The task is to find the pressure at which BaMn2SnO6 (P4/mmm) has a lattice parameter c of 7.5550 Å. A deviation of 0.0040 Å is allowed. Each run is a calculation with PBEsol, done in VASP 6.6.1. A calculation is possible at 0, 1.5, 3 and 6 GPa, but at no other setting.

The first run is at 0 GPa. It gives 7.6310 Å. We have a value that is too high. It is known that pressure usually shortens the lattice parameters. This points to 3 GPa as the next setting. That run gives 7.5918 Å.

A linear estimate from the last two runs gives about 5.8 GPa. The nearest available setting is 6 GPa. There we get 7.5545 Å. This meets the target of 7.5550 Å within the tolerance. The search took three runs.